### Finding a wanted maximum zone-centre phonon frequency without LO shift among crystals of space group Cccm

The search covers 10 crystals of space group Cccm, with the goal of a maximum zone-centre phonon frequency without LO shift of 269.1 cm⁻¹ to within 7.0 cm⁻¹. Candidates are calculated one by one with PET-OMat-S as implemented in UPET.

Values of the mean nearest-neighbour distance for the candidates are known from earlier calculations and are collected below.

```
candidate  mean nearest-neighbour distance (Å)
Ga2PbTe4                                  2.78
LiAl4Au                                   2.63
Ga2CdS4                                   2.39
CaGa2Te4                                  2.77
Al4AuPt                                   2.65
Al4AuPd                                   2.66
MgGa2S4                                   2.37
Al4AgAu                                   2.68
BaGa2Te4                                  2.80
Al4NiAu                                   2.56
```

Earlier results for crystals of space group Cccm indicate that the mean nearest-neighbour distance and the maximum zone-centre phonon frequency without LO shift mostly move in opposite directions. Candidates with a larger mean nearest-neighbour distance are therefore expected to have a lower maximum zone-centre phonon frequency without LO shift.

The first candidate is LiAl4Au, whose maximum zone-centre phonon frequency without LO shift comes out as 540.0 cm⁻¹. This is too high, so the next candidate should have a larger mean nearest-neighbour distance: BaGa2Te4, with 2.80 Å. It gives 223.3 cm⁻¹. A straight line through the last two results places the target at a mean nearest-neighbour distance of about 2.78 Å. Of the remaining candidates, Ga2PbTe4 comes nearest, with 2.78 Å, and it gives 221.1 cm⁻¹. The calculation for Ga2PbTe4 does not follow the expected trend and takes the result further from the target. This indicates that more than the mean nearest-neighbour distance is involved, and the search carries on. Because the last result is too low, the search moves to a crystal with a smaller mean nearest-neighbour distance, namely Al4AgAu (2.68 Å). The result is 272.3 cm⁻¹. This crystal meets the target of 269.1 cm⁻¹ within the tolerance, and the search ends after four runs.